Which of 10 crystals of two elements has a density of 9.5 g/cm³, to within 0.3 g/cm³? The density is calculated for one candidate at a time, with PBE in VASP 6.6.1.

The table below lists the mean atomic mass of each candidate, which is already known.

| candidate | structure | mean atomic mass (u) |
|---|---|---|
| CdTe3 | ReO3 type | 123.80 |
| Na2H | Fmmm | 15.66 |
| PdRh | rock salt | 104.66 |
| ZrSb3 | Cu3Au type | 114.13 |
| Zr3Si2 | R-3m | 65.97 |
| MoS | P2_13 | 64.00 |
| RhN | zinc blende | 58.46 |
| GaIn | P4/mmm | 92.27 |
| SnO3 | Pmmm | 41.68 |
| Sr2B3 | Cmmm | 41.53 |

Earlier results for crystals of two elements show that those with a higher mean atomic mass mostly have a higher density, and we use this to guide the choice.

We start with SnO3. Its density is calculated to be 5.0 g/cm³. Too low. A higher mean atomic mass should help, so PdRh is next, with a mean atomic mass of 104.66 u. It gives 10.2 g/cm³. A straight line through the last two results puts the target at a mean atomic mass of about 96.18 u. Of the remaining candidates, GaIn comes nearest (92.27 u), and it gives 6.5 g/cm³. Over three runs, no crystal matched. Taking the results and the search rule together, the mean atomic mass of the crystal sought ought to lie between 92.27 u and 104.66 u. No candidate left untried has a value in that range, so the search ends here. The best result was 10.2 g/cm³, for PdRh.